Calculations with LAK in VASP serve to locate the strain along [001] under uniaxial stress at which MgO (rock salt) reaches a transverse strain of 0.21 %, within 0.04 %. Runs are possible at -1.6, -0.8, +0.8 and +1.6 % only, so the answer has to be one of these settings.

With the setting at +0.8 %, the first result is -0.19 %. The value so far is too low. Since a crystal that is stretched in one direction usually shrinks across it, the next setting is -0.8 %, which gives 0.20 %. This is within the tolerance, and the search ends after two runs.